**Determination of the pressure at which Rb3CrBr6 (I4/mmm) attains a prescribed density**

For Rb3CrBr6 (I4/mmm), the pressure is sought at which the density amounts to 3.8 g/cm³, with a tolerance of 0.1 g/cm³. Calculations with AM05 in SIESTA serve to find it. The settings open to calculation are restricted to 0, 2, 4 and 8 GPa.

A first calculation is made at 0 GPa, giving 3.3 g/cm³. Because the current result is too low and pressure raises the density, the search proceeds to 2 GPa. The value found there is 3.6 g/cm³. A linear estimate from the last two runs places the target at about 3.3 GPa. The run is therefore made at 4 GPa, the nearest available setting, and yields 3.9 g/cm³. The tolerance is thereby met, and no further runs are needed.